This search targets a maximum zone-centre phonon frequency without LO shift of 285.00 cm⁻¹, within 0.40 cm⁻¹, for MgCdSe2 (R3m). The variable is the biaxial strain in the (10-10) plane, and r2SCAN calculations in the unnamed plane-wave code supply each value. Only the settings -1, -0.5, 0, +0.5 and +1 % enter the calculations, so the answer must come from among them.

At -0.5 %, the first calculation yields 282.81 cm⁻¹. This is too low, and a single run does not show which way to go, so a second run follows at 0 %. It gives 280.67 cm⁻¹.

A straight line through the last two runs reaches the target at about -1.01 %. The nearest available setting is -1 %, and it gives 284.97 cm⁻¹. The search ends at -1 %, where 284.97 cm⁻¹ meets the target after three runs.

The next table sets out each of these runs in the order in which they were performed.

```
strain (%),"max. phonon at Γ, no LO shift (cm⁻¹)"
-0.5,282.81
0,280.67
-1,284.97
```